**A crystal with a chosen bulk modulus among crystals of space group P-6m2**

Among 14 crystals of space group P-6m2, we look for one with a bulk modulus of 85.0 GPa, within 2.0 GPa. Each candidate is calculated in turn with PBE+D3(BJ) in GPAW.

The candidates and their mean nearest-neighbour distances, as found in earlier calculations, are these:

| candidate | mean nearest-neighbour distance (Å) |
|---|---|
| GaInSeS | 2.5113 |
| InSe | 2.6553 |
| B4PN3 | 1.5725 |
| ReSeS | 2.4659 |
| GaSe | 2.4666 |
| GaInTe2 | 2.6902 |
| Al2TeSe | 2.5470 |
| WMo3S8 | 2.4014 |
| GaInS2 | 2.4449 |
| Ga2TeSe | 2.5166 |
| AlBAsN | 1.8811 |
| ReSnS4 | 2.4924 |
| AlBPN | 1.8277 |
| HfMoS4 | 2.4778 |

Previous work on crystals of space group P-6m2 shows that their mean nearest-neighbour distances and bulk moduli mostly move in opposite directions, which guides the selection.

Starting with ReSeS, we obtain a bulk modulus of 39.8 GPa.

Too low. The next candidate should have a smaller mean nearest-neighbour distance, so we take AlBPN (1.8277 Å). Its result is 85.2 GPa.

The search stops here, since this crystal meets the requirement. It took two runs.